For Ga5Sb2As3 (R3m), the question is which share of Ga replaced by Al yields a density of 3.864 g/cm³ within 0.070 g/cm³. Calculations with PBE, carried out in the unnamed code, provide the answer. Calculations are available only at the following settings: 0, 40, 60, 80 and 100 %.

We begin at 80 %, where the calculation yields 4.101 g/cm³. This is too high, and a single run does not show which way to go, so a second run is made at 60 %. It gives 4.377 g/cm³.

The last two runs, joined by a straight line, point to roughly 97 %. At 100 %, the closest setting available, the value is 3.841 g/cm³. The value falls within the tolerance, and the search stops here, having used three runs.